The question addressed here is at which biaxial strain in the (0001) plane the Drude plasma energy of NbN (NiAs type) reaches 3.333 eV, within 0.030 eV, and it is answered by PBEsol calculations in the unnamed plane-wave code. Calculations are available only at -2, -1, 0, +1 and +2 %, so the answer can be given only in terms of these settings.

At +2 %, the initial run produces 3.699 eV.

The opening run used a setting at the limit of the range, and its value turned out to be too high. This left only one side of the range open, so the search moved on to 0 %, where the value was 3.487 eV.

The last two runs, joined by a straight line, suggest that the target lies at about -1.5 %. The next run therefore uses -1 %, the nearest setting available, and gives 3.380 eV.

The direction was right but the step was too small, so the search moves on to -2 %, where the result is 3.249 eV.

Since the target of 3.333 eV falls between the results at -2 % and -1 %, two adjacent settings, and neither is within the tolerance, the search concludes without a match. The nearer of the two is -1 %, which gave 3.380 eV, and a linear interpolation suggests that the target would be reached near -1.4 %.